The task is to find the biaxial strain in the (10-10) plane that brings the density of SiGe3O8 (R-3) to 6.047 g/cm³, within 0.010 g/cm³, using rigid-ion Morse in LAMMPS. Here the choice is fixed in advance: a run is possible at -3, -2, -1 and 0 % and at no other setting.

The first run, at 0 %, gives 5.950 g/cm³. So far the result is too low. We know that stretching a crystal usually lowers its density. That points us to -2 %, which comes out at 6.069 g/cm³.

So the target lies between the results at -2 % and 0 %, and we try -1 %, in between. That gives 6.013 g/cm³. Between -2 % and -1 % the result crosses 6.047 g/cm³, but those are neighbouring settings and neither lands within the tolerance. We stop here. The best we have is -2 %, giving 6.069 g/cm³, and a linear estimate puts the crossing at about -1.6 %.